### Finding the strain along [010] under uniaxial stress that gives HfTiIr2Si4 (Pm) a set density

Unnamed-code calculations with rVV10 guide the search. The target is a density of 9.979 g/cm³ for HfTiIr2Si4 (Pm), within 0.006 g/cm³. We vary the strain along [010] under uniaxial stress. Only a fixed set of settings is available: -3, -2, -1 and 0 %.

We begin with 0 %. This gives 9.890 g/cm³.
Our current result is too low. Because stretching a crystal usually lowers its density, we choose -2 % next. That run gives 9.962 g/cm³.
The value moves toward the target but stops short. We push on to -3 %. This gives 9.994 g/cm³.
No setting meets the target of 9.979 g/cm³. The settings -3 % and -2 % are neighbours, and the target lies between their results. Neither result falls within the tolerance. The closest is -3 %, with 9.994 g/cm³. A straight line between the two results reaches 9.979 g/cm³ at about -2.5 %.